## Finding the biaxial strain in the (001) plane that gives ZrTiV2Co4Si4 (Pm) the desired strain normal to the plane

At which biaxial strain in the (001) plane does the strain normal to the plane of ZrTiV2Co4Si4 (Pm) come to -1.0 %, within 0.1 %? The question was answered with r2SCAN calculations carried out in the unnamed code. Runs are available at -2, -1, +1 and +2 % and at no other settings, which means the setting in question can only be one of these.

The initial run is made at -1 % and gives 0.8 %. It is known that a crystal that is stretched in a plane usually gets thinner across it. With the current value too high, this pointed the search toward +2 %, and the run there gave -1.5 %.

A linear estimate from the last two results places the target near +1.3 %. The closest setting available is +1 %, where the value is -0.8 %. Here the search stops short of success: the target -1.0 % lies between the results for +1 % and +2 %, with no setting in between, and neither result is within the tolerance. The closer one is +1 %, at -0.8 %, and linear interpolation suggests about +1.3 %.